Search among tantalum-doped crystals for a target substitution energy

Among 9 tantalum-doped crystals, we look for one with a substitution energy of 1.41 eV within 0.10 eV. The substitution energy is calculated for one candidate at a time with PET-OMAD-S in UPET. Previous calculations give the change in volume per atom of all candidates. They are shown in the following table.

```
candidate,crystal structure,defect,change in volume (%)
VCoSi,I-4m2,"Ta-doped, −1% biaxial strain in the (001) plane, cell of 24 atoms",0.96
ReMoO6,P4mm,"Ta-doped, cell of 32 atoms",1.30
ZrTe,WC type,"Ta-doped, cell of 36 atoms",-0.75
WO3,P4/ncc,"Ta-doped, cell of 32 atoms",1.03
Sc6InCd,P-6m2,"Ta-doped, cell of 24 atoms",-1.54
ZrAl3,I4/mmm,"Ta-doped, cell of 32 atoms",-1.22
Li2PtOsO6,R-3,"Ta-doped, cell of 40 atoms",1.07
NbCo3,Cu3Au type,"Ta-doped, cell of 32 atoms",0.00
LuH2,fluorite,"Ta-doped, cell of 24 atoms",-6.43
```

Among tantalum-doped crystals, a larger change in volume per atom mostly goes with a lower substitution energy. This is known from earlier results. We use it to choose the next candidate.

The search starts with Ta-doped VCoSi, which gives 0.04 eV. This result is too low, so the next candidate should have a smaller change in volume per atom. It is Ta-doped NbCo3, with a change in volume per atom of 0.00 %, and gives -0.30 eV. The result for Ta-doped NbCo3 moved away from the target, against the rule of thumb. The change in volume per atom is therefore not all that counts. Since the value is too low, Ta-doped Sc6InCd is taken next for its smaller change in volume per atom of -1.54 %. The result is 0.89 eV. The value lies below the target. The next choice is Ta-doped LuH2, with a smaller change in volume per atom of -6.43 %. It gives 1.40 eV. The result agrees with the target of 1.41 eV within the tolerance. This crystal is the one looked for.